The formation energy of crystals that contain tungsten and the search for a target value

Which of 11 crystals that contain tungsten has a formation energy of −2.820 eV/atom, within 0.100 eV/atom? The formation energy is calculated with r2SCAN+rVV10 in VASP 6.6.1, one candidate at a time. The mean atomic mass, already known, is listed for each candidate:

```
candidate   structure  mean atomic mass (u)
W3Mo             P2/m                   162
NbWSe4             Cm                    99
WSn3Te7S           Pm                   122
Ba2ZnWO6        Fm-3m                    62
TaW2MoSe8        Pmm2                   106
WMo2Te4Se2       P3m1                   116
TaW3             P2/m                   183
In8WSe6S         P3m1                   101
HfWSe2S2         P3m1                    97
V2FeW         Heusler                    85
HfWO5            I4mm                    63
```

Guide: for crystals that contain tungsten, earlier results show a higher formation energy mostly where the mean atomic mass is higher. The first candidate is WSn3Te7S, with a formation energy of −0.124 eV/atom. Too high. Next is Ba2ZnWO6, whose mean atomic mass is lower (62 u). Result: −2.787 eV/atom. This matches −2.820 eV/atom within the tolerance, so this crystal is the one looked for.